### Adjusting thickness of a film with (110) faces to reach a chosen mean nearest-neighbour distance in W (bcc)

The question is at which thickness of a film with (110) faces the mean nearest-neighbour distance of W (bcc) comes to 2.6753 Å, within 0.0010 Å. The runs use PBEsol in Quantum ESPRESSO 7.5. The choice of setting is limited to 6.7, 11.2, 15.6 and 20.1 Å.

First run at 20.1 Å. Result: 2.7020 Å. The value from the first run is too high. That run used an extreme setting, so only one direction is left. We take 15.6 Å next. The result is 2.6956 Å.

The step helped, but more is needed. At 11.2 Å, the run gives 2.6808 Å. The value moved toward the target but did not reach it. So the run at 6.7 Å goes further. It gives 2.6756 Å. This matches 2.6753 Å within the tolerance. The search stops after four runs.

Each run described above appears in the table, in the order in which it was made.

| thickness (Å) | mean nearest-neighbour distance (Å) |
|---|---|
| 20.1 | 2.7020 |
| 15.6 | 2.6956 |
| 11.2 | 2.6808 |
| 6.7 | 2.6756 |